### Finding the strain along [0001] under uniaxial stress that gives SiGe3 (P-6m2) a chosen maximum zone-centre phonon frequency without LO shift

At what strain along [0001] under uniaxial stress is the maximum zone-centre phonon frequency without LO shift of SiGe3 (P-6m2) equal to 408 cm⁻¹, within 2 cm⁻¹? r2SCAN calculations in VASP 6.6.1 give the answer. The available settings are -3, -1.5, 0, +1.5 and +3 %, and no others can be run.

First run: -3 %, result 426 cm⁻¹.

Starting at the extreme setting left a value that is too high. Every remaining setting lies on one side. The next run uses -1.5 % and gives 418 cm⁻¹.

A straight line through the last two runs reaches the target at about +0.4 %. The nearest available setting is 0 %, which gives 407 cm⁻¹.

This is within the tolerance of the target, so the search ends.